Which of 15 crystals that contain oxygen reaches an electronic permittivity of 3.424, within 0.200, is settled by calculation. With PBE in VASP 6.6.1, the candidates are treated one at a time.

For each candidate, the minimum direct gap is already known from previous calculations, and the table below gathers them.

```
candidate   structure  minimum direct gap (eV)
Li8Se3O         Pm-3m                     2.45
CeO2           rutile                     1.99
Mg4HfSiO8        C2/m                     3.43
TiZnO3            R-3                     3.05
ZrTiO4           Cmmm                     2.21
HfSnO4          F-43m                     3.67
BaTiSO2          Pmm2                     1.45
CsBe2BO3F2        R32                     5.95
NaYO2            R-3m                     4.27
LiInO2           Cmmm                     1.40
TiSi3O8          C2/m                     1.73
CaCu2O2      I4_1/amd                     1.59
SiAs2O7        P6_3/m                     2.92
ZrHfTi2O8        Imm2                     2.47
CaV2O6           C2/m                     2.78
```

Earlier results for crystals that contain oxygen show that those with a larger minimum direct gap mostly have a lower electronic permittivity. This guides the choice of the next candidate.

First we calculate CaCu2O2, which gives 6.410. This is too high, so the next candidate should have a larger minimum direct gap: HfSnO4, with a minimum direct gap of 3.67 eV. It gives 2.288. By a linear estimate the target should lie at a minimum direct gap of about 3.10 eV. No remaining candidate is closer than TiZnO3, at 3.05 eV, and its result is 5.793. A straight line through the last two points meets the target at a minimum direct gap of about 3.47 eV. The nearest candidate left, Mg4HfSiO8 with 3.43 eV, gives 3.359. Since the result is within the tolerance, the search has found its crystal.